Biaxial strain in the plane normal to [111] as a means to set the shortest interatomic distance of MgO (rock salt)

The question is at which biaxial strain in the plane normal to [111] the shortest interatomic distance of MgO (rock salt) reaches 2.103 Å, within 0.002 Å. Calculations with r2SCAN in the unnamed code answer it. The available runs are limited to 0, +0.42, +0.83, +1.25, +1.67, +2.08 and +2.5 %.

A first run is made at +1.25 %. The result is 2.117 Å. So far the value is too high. It is known that stretching a crystal usually moves its atoms apart. The search therefore moves to +0.83 %, which gives 2.112 Å. A linear estimate from the last two runs puts the target near +0.07 %. The closest available setting is 0 %, which gives 2.102 Å. This is within the tolerance. The search ends here.